# Finding the pressure at which WMoSeS3 (P3m1) reaches a target band gap

Question: at which pressure does the band gap of WMoSeS3 (P3m1) reach 0.76 eV, within 0.01 eV? Calculations with rev-vdW-DF2 in CP2K answer it. Runs are possible only at 0, 1, 2 and 3 GPa.

Starting at 0 GPa, the calculation returns 0.83 eV.

The first run sits at an end of the available range, and its value is too high. This leaves settings on one side only. The next run uses 1 GPa and gives 0.76 eV. The result is close enough to the target of 0.76 eV. The search stops here.